This search goes through 11 crystals of space group Pmma looking for a formation energy of -2.144 eV/atom, within 0.100 eV/atom. We run PBE in VASP on one candidate at a time.

We already have the mean nearest-neighbour distance for all candidates from earlier work, as follows.

| candidate | mean nearest-neighbour distance (Å) |
|---|---|
| PtMo | 2.7493 |
| MgPb | 3.2550 |
| LiW | 2.5715 |
| ZnCdPbO4 | 2.0952 |
| SiGeO4 | 1.6526 |
| LaHfNO2 | 2.1591 |
| SnSiO4 | 1.7187 |
| LaLuAl2O6 | 1.9891 |
| HfNiSi2 | 2.4475 |
| MnCo2Ni | 2.4744 |
| CrSeO6 | 1.6985 |

We lean on earlier results for crystals of space group Pmma, in which a larger mean nearest-neighbour distance mostly goes together with a higher formation energy.

The first candidate is CrSeO6, and it gives -0.725 eV/atom.

That is too high, so we moved to a crystal with a smaller mean nearest-neighbour distance: SiGeO4, at 1.6526 Å. It gives -2.136 eV/atom.

The target of -2.144 eV/atom is met by SiGeO4, at -2.136 eV/atom, and we stop there after two runs.